A search is made among 13 crystals that contain nickel for a density of states near the Fermi level of 1.351 states/eV per atom, within 0.040 states/eV per atom. One candidate at a time is calculated, with r2SCAN in GPAW 26.7.0. The geometries used here come from an earlier relaxation with LDA.

For guidance, the already known mean atomic mass of every candidate is tabulated below.

<table>
<tr><th>candidate</th><th>mean atomic mass (u)</th></tr>
<tr><td>NiPt (CsCl type)</td><td>127</td></tr>
<tr><td>TiNiCu (I4mm)</td><td>57</td></tr>
<tr><td>NiPt (R-3m)</td><td>127</td></tr>
<tr><td>Ni4SiGe3 (Pm)</td><td>60</td></tr>
<tr><td>Co3NiSi4 (R3)</td><td>43</td></tr>
<tr><td>NiMoSi (half-Heusler)</td><td>61</td></tr>
<tr><td>Co2NiCu (Cm)</td><td>60</td></tr>
<tr><td>CoNi2Si6 (Immm)</td><td>38</td></tr>
<tr><td>NiPt (P4/mmm)</td><td>127</td></tr>
<tr><td>NiCuRh2 (Cm)</td><td>82</td></tr>
<tr><td>NiSi2 (fluorite)</td><td>38</td></tr>
<tr><td>TiAlNi2 (Heusler)</td><td>48</td></tr>
<tr><td>TaNiSi (half-Heusler)</td><td>89</td></tr>
</table>

Earlier results for crystals that contain nickel show that those with a higher mean atomic mass mostly have a higher density of states near the Fermi level. This was used to guide the choice.

1. A first calculation, for TiNiCu, gives 0.404 states/eV per atom.
2. Too low. Next comes NiPt (CsCl type), whose mean atomic mass is higher (127 u). Result: 1.389 states/eV per atom.

The crystal sought has been found.